The aim was to find which of 15 crystals that contain strontium had a maximum zone-centre phonon frequency without LO shift of 226.5 cm⁻¹, within 50.0 cm⁻¹. The maximum zone-centre phonon frequency without LO shift was calculated with PBE in Quantum ESPRESSO, one candidate at a time. The known values of mean atomic mass for the candidates were:

| candidate | structure | mean atomic mass (u) |
|---|---|---|
| SrSe | rock salt | 83 |
| SrLaNbZnO6 | F-43m | 48 |
| NaSrP | P-62m | 47 |
| Sr2NCl | R-3m | 56 |
| Sr2ZrHfO6 | I4/m | 54 |
| SrRuO3 | cubic perovskite | 47 |
| Sr2MgWO6 | I4/m | 48 |
| BaSrCl4 | P4/mmm | 61 |
| KSrCO3F | P-6m2 | 29 |
| SrCaF4 | P4/mmm | 34 |
| Sr2AgAuBi2 | P-6m2 | 150 |
| Sr3CdF8 | Pm-3m | 44 |
| SrHCl | P4/nmm | 41 |
| Sr2PdO3 | Immm | 55 |
| Sr2SiCO6 | R32 | 31 |

Earlier results for crystals that contain strontium had shown that those with a higher mean atomic mass mostly had a lower maximum zone-centre phonon frequency without LO shift. This guided the choice of candidates.

Calculation began with KSrCO3F, whose maximum zone-centre phonon frequency without LO shift came out at 1403.2 cm⁻¹.

Since the value was above the target, the search moved to a higher mean atomic mass with SrSe, at 83 u, which gave 128.2 cm⁻¹.

The value lay below the target. BaSrCl4, with a lower mean atomic mass of 61 u, was calculated next and gave 195.6 cm⁻¹.

The result matched the target of 226.5 cm⁻¹ within the tolerance, so this crystal was the one sought.